For NbB2 (P6/mmm) I looked for the pressure that gives a longitudinal speed of sound of 8.63 km/s, accepting a deviation of up to 0.01 km/s. The calculations were done with PET-OMAD-S in UPET. My runs are limited to 0, 2, 4, 6 and 8 GPa.

My first setting was 0 GPa, which gives 8.46 km/s. I began at one end of the available settings. The value was too low, so the only settings left to try were on one side, and I continued with 2 GPa. It gave 8.51 km/s. A straight line through the last two runs reaches the target at about 6.8 GPa. The nearest available setting is 6 GPa, which gives 8.63 km/s. This value is acceptable, and I stopped the search.